At what shear strain between [001] and [110] does AlSb (zinc blende) reach a minimum direct gap of 2.22 eV, within 0.02 eV? Calculations with mBJ in VASP 6.6.1 can answer that, as follows. For the structures themselves, a relaxation with PBEsol was done first, and these calculations start from it. Only the following settings can be run: 0, +1.8, +3.6 and +5.4 %.

At +1.8 % the result is 2.13 eV. Since the result is too low and a single run cannot tell the direction, I checked 0 % as well. The result there is 2.22 eV. That falls within the tolerance around the target, which ends the search.